This search looks for the biaxial strain in the (001) plane at which the in-plane stress of SrPt2As2 (P4/nmm) comes to 2.69 GPa, within 0.30 GPa, using PBEsol in VASP 6.6.1. Our setup supports runs at -3, -1.5, +1.5 and +3 % only.

Starting at -3 %, the calculation gives -3.32 GPa. The value so far is too low. Since more stretching needs more tensile stress, the search moves to +1.5 %, which gives 1.57 GPa.

A linear estimate from the last two runs puts the target near +2.5 %. We run at +3 %, the closest available setting, and obtain 2.70 GPa. With the result inside the tolerance around the target of 2.69 GPa, the search finishes after three runs.